## Screening crystals of space group I-4m2 for a crystal with a given mean nearest-neighbour distance

We search among 12 crystals of space group I-4m2 for a crystal with a mean nearest-neighbour distance of 2.16 Å, within 0.02 Å. We calculate the mean nearest-neighbour distance for one candidate at a time with PET-MAD-S 1.6 in UPET.

For every candidate, the mean atomic mass is already known and appears in the table below.

| candidate | mean atomic mass (u) |
|---|---|
| Al3Sb2P | 59.2 |
| Cd3SeS2 | 80.1 |
| TaSi | 104.5 |
| Zn3SeS2 | 56.5 |
| AlGa2N3 | 34.7 |
| Hg3SeS2 | 124.1 |
| LiTa2SbN4 | 68.3 |
| Sc2SnSe4 | 74.9 |
| AlGa4Sb5 | 91.5 |
| YAlIn2N4 | 50.2 |
| Si3GeSn2 | 65.7 |
| AlIn2Sb2P | 88.5 |

For crystals of space group I-4m2, a higher mean atomic mass mostly goes with a larger mean nearest-neighbour distance in earlier results. We use this trend to choose the next candidate.

Our first calculation, for Si3GeSn2, gives 2.52 Å. To bring the value down, we move to AlGa2N3, which has a lower mean atomic mass (34.7 u). Its result is 1.92 Å. A straight line through the last two results puts the target at a mean atomic mass of about 47.1 u. Of the remaining candidates, YAlIn2N4 comes closest (50.2 u) and gives 2.17 Å. This crystal fulfils the criterion, which concludes the search.